This search asks at which strain along [110] under uniaxial stress the uniaxial stress of LaAlO3 (cubic perovskite) reaches -10.905 GPa, within 1.000 GPa. PBE calculations in GPAW answer it. For this question, the data set offers runs at -3, -1.5, +1.5 and +3 % and nowhere else.

Starting at +3 %, the calculation gives 9.049 GPa.

The value so far is too high. Since more stretching needs more tensile stress, the search moves to -1.5 %, which gives -5.125 GPa.

A straight line through the last two runs reaches the target at about -3.3 %. The nearest available setting is -3 %, which gives -10.711 GPa.

That matches the target of -10.905 GPa within the tolerance, and the search ends after three runs.

The table below lists every run described above, in the order we made them.

```
strain (%)  uniaxial stress (GPa)
3                           9.049
-1.5                       -5.125
-3                        -10.711
```